Adjustment of pressure to reach a set volume per atom for SrF2 (fluorite)

This search determined the pressure at which the volume per atom of SrF2 (fluorite) equalled 15.5 Å³ within 0.1 Å³, using MS2 in VASP. The runs were restricted to the following settings: 0, 3, 6 and 12 GPa.

At 0 GPa, the starting point, the result was 16.3 Å³. 6 GPa was tried next and gave 15.2 Å³. It had been chosen because the value was too high and because pressure lowers the volume per atom.

From the last two runs, a linear estimate placed the target at roughly 4.4 GPa. The nearest setting available was 3 GPa, which gave 15.7 Å³. The search ended without a matching setting. Between 3 GPa and 6 GPa, which were adjacent, the results bracketed 15.5 Å³ without either lying within the tolerance. The nearest value, 15.7 Å³, belonged to 3 GPa. A straight line through both results crossed 15.5 Å³ near 4.2 GPa.